At which share of Ga replaced by Al does the Debye temperature of Ga6In2As5N3 (Pm) reach 385 K, within 2 K? To answer this I ran calculations with PET-MAD-S 1.6 in UPET. Please keep in mind that the runs are restricted to 33.3, 66.7, 83.3 and 100 %.

I began at 83.3 %, which gave 396 K.

Since the value was too high and the direction was not yet known, I made a second run at 66.7 %, obtaining 385 K.

As this is within the tolerance, no further runs were needed. The search took two runs in total.